The aim is to find the biaxial strain in the (0001) plane at which the volume per atom of InP (wurtzite) reaches 25.053 Å³, within 0.070 Å³. Calculations with PBEsol in GPAW 26.7.0 are used to answer this. Runs can be carried out at -2, -1, 0, +1 and +2 %, and at no other settings.

The search begins at -1 %, where the result is 24.901 Å³. Given that stretching a crystal usually gives it more volume, and that the present value is too low, the setting +1 % follows. Its result is 25.625 Å³. With the target enclosed by the values at -1 % and +1 %, a run at the intermediate setting 0 % follows. The result is 25.261 Å³. The target 25.053 Å³ falls between the results for -1 % and 0 %, which are adjacent settings. Both miss the tolerance. Closest: -1 %, at 24.901 Å³. A straight line between the two results crosses the target near -0.6 %.